# Finding the biaxial strain in the (001) plane at which HfCo2Si2 (I4/mmm) reaches a wanted strain normal to the plane

We look for the biaxial strain in the (001) plane at which HfCo2Si2 (I4/mmm) has a strain normal to the plane of 1.2 % (to within 0.1 %), using PBEsol in GPAW 26.7.0. Runs can be performed at -1.6, -0.8, +0.8 and +1.6 %, but not at any intermediate setting.

We start at -0.8 %, which gives 0.6 %. So far the value is too low. We know that a crystal that is stretched in a plane usually gets thinner across it, so the search continues with -1.6 % and obtains 1.2 %. This is within the tolerance, so the search ends here after two runs.